Runs with PET-OMAD-S in UPET were used to locate the pressure at which the change in volume per atom of AlNi2W (Heusler) equals -2.8 % to within 0.3 %. Only 4, 8, 12 and 16 GPa are available as settings for the runs.

Starting at 16 GPa, the result is -6.3 %. The first result, taken at the outermost setting, was under the target. The search can only move one way from there, so 8 GPa followed, giving -3.4 %. The change was in the right direction but fell short, so I continued to 4 GPa, which gives -1.8 %. There is no setting between 4 GPa and 8 GPa, and the target of -2.8 % sits between their results without either being within the tolerance. The closest is 8 GPa, giving -3.4 %. A linear estimate for the target is about 6.5 GPa.